We search 11 crystals of space group P6/mmm for an elastic constant C44 of 124 GPa, within 2 GPa, and calculate the elastic constant C44 for one candidate at a time with PET-OMat-S in UPET. Earlier calculations give the mean nearest-neighbour distance of each candidate, as listed below.

| candidate | mean nearest-neighbour distance (Å) |
|---|---|
| In2Ni3Au | 2.6223 |
| Fe3Ge2Pb | 2.5173 |
| LaCu3Pt2 | 2.6963 |
| PrMn3C2 | 2.2195 |
| CeCo3Ag2 | 2.6673 |
| NaLaCu10 | 2.5643 |
| PrNi2Si3 | 2.5264 |
| ThNi2 | 2.5909 |
| LaPd3Pt2 | 2.7864 |
| RbLi4La | 3.3069 |
| ScCo3P2 | 2.3540 |

For crystals of space group P6/mmm, earlier results link a larger mean nearest-neighbour distance to a lower elastic constant C44 in most cases, and this guides the choice.

We start with LaPd3Pt2, whose elastic constant C44 comes out at 54 GPa.

This is below the target, so we pick a crystal with a smaller mean nearest-neighbour distance next: PrMn3C2, with a mean nearest-neighbour distance of 2.2195 Å. It gives 124 GPa.

We reach the target with PrMn3C2, which gives 124 GPa, after two runs in total.